### FeNi3 (Cu3Au type): solving for the biaxial strain in the (111) plane that yields a given volume per atom

At what biaxial strain in the (111) plane does FeNi3 (Cu3Au type) reach a volume per atom of 11.544 Å³, to within 0.040 Å³? To find out, we run r2SCAN calculations in VASP at several settings. You can choose from 0, +1.5, +3 and +4.5 %. Other settings cannot be run.

The first run, at +3 %, gives 11.304 Å³. Running +4.5 % next gives 11.537 Å³. This setting was chosen because the value was too low and stretching a crystal usually gives it more volume. At +4.5 % we reach 11.537 Å³, so the target is met. In all, two runs were needed.